We sought the thickness of a film with (111) faces at which the band gap of Cu2O (Pn-3m) reached 0.57 eV to within 0.01 eV, using PBEsol calculations in the unnamed code. The available runs covered 4.9, 7.3, 9.8 and 12.2 Å and no other settings.

The first run, at 7.3 Å, gave 0.61 eV. Too high, with no direction known from one run: the next run was at 12.2 Å and gave 0.51 eV. With the target between the values at 7.3 Å and 12.2 Å, the next choice was 9.8 Å. This gave 0.56 eV. The value was within the tolerance, which ended the search.